Adjusting pressure to reach a set volume per atom for BaF2 (fluorite)

The volume per atom of BaF2 (fluorite) is to be brought to 17.309 Å³ (tolerance 0.100 Å³) by varying the pressure. Each run uses PBEsol in GPAW. Only the following settings are open for runs: 0, 2.5, 5, 7.5 and 10 GPa.

First run at 0 GPa: 19.512 Å³. The value is too high. Pressure lowers the volume per atom, so the search moves to 2.5 GPa, which gives 18.799 Å³. Straight-line estimate: 7.7 GPa. Next run at the nearest available setting, 7.5 GPa. Result 17.712 Å³. A straight line through the last two runs reaches the target at about 9.4 GPa. Nearest available setting 10 GPa: 17.281 Å³. The run at 10 GPa gives 17.281 Å³, which meets the target. Runs made: four runs.